# Screening crystals of space group R3m that contain sulfur for a target formation energy

I ask which of 9 crystals of space group R3m that contain sulfur has a formation energy of −0.5336 eV/atom, within 0.0300 eV/atom, and calculate the formation energy for one candidate at a time with PBEsol in Quantum ESPRESSO. Each candidate's mean atomic mass is given below. These values are known before the search starts.

```
candidate   mean atomic mass (u)
Mg5Hg2TeS6                    60
Zn5TeS4                       58
LiAlS2                        25
ScInS2                        56
InCdAsS                       84
Zn3Pb2SeS4                    82
Zn2CdHgS4                     72
MgMnS2                        36
ZnInPS                        61
```

Among crystals of space group R3m that contain sulfur, a higher mean atomic mass has mostly gone with a higher formation energy in earlier results. I let this guide which candidate to try.

1. The first candidate is Zn2CdHgS4, and its formation energy comes out as −0.5785 eV/atom.
2. The value falls short of the target. Next comes Zn3Pb2SeS4, with a higher mean atomic mass of 82 u, and it gives −0.5469 eV/atom.

The search is complete after two runs, since this is the crystal sought.